**Selection by density within a set of crystals of two elements**

We sought to identify which of 12 crystals of two elements has a density of 5.831 g/cm³, to within 0.300 g/cm³, by calculating the density of one candidate at a time with LDA in VASP 6.6.1.

For each candidate the mean atomic mass is already available, and the values are listed below.

```
candidate,structure,mean atomic mass (u)
InP,P1,72.9
Na3Sc,Cu3Au type,28.5
MgO,NiAs type,20.2
Al2P3,P-4m2,29.4
ScAl,CsCl type,36.0
SnSe,CsCl type,98.8
W2B,I4/mcm,126.2
BaO2,I4/mmm,56.4
SiTe2,fluorite,94.4
Cu3Ge,P-6m2,65.8
SiO2,P6_422,20.0
InCu,NiAs type,89.2
```

In previous work on crystals of two elements, crystals with a higher mean atomic mass were found for the most part to have a higher density. This observation informed the order in which candidates were examined.

The initial candidate was SnSe, whose density came out at 7.164 g/cm³. With the result above the target, the search moved to InCu, whose mean atomic mass is lower at 89.2 u, and obtained 8.405 g/cm³. The calculation for InCu moved the result in the wrong direction, showing that other factors besides the mean atomic mass play a part. The search went on. Since the value was too high, Cu3Ge was calculated next, its mean atomic mass of 65.8 u being lower. The result was 9.017 g/cm³. Against expectation, Cu3Ge took the value further from the target. The mean atomic mass therefore does not determine the outcome on its own, and the search proceeded. To lower the value, a candidate with a lower mean atomic mass was selected. ScAl, with 36.0 u, gave 3.285 g/cm³. A linear estimate based on the two latest results puts the target near a mean atomic mass of 49.2 u. The nearest remaining candidate is BaO2, with 56.4 u, which yielded 5.917 g/cm³. This crystal thus satisfies the target of 5.831 g/cm³ and concludes the search.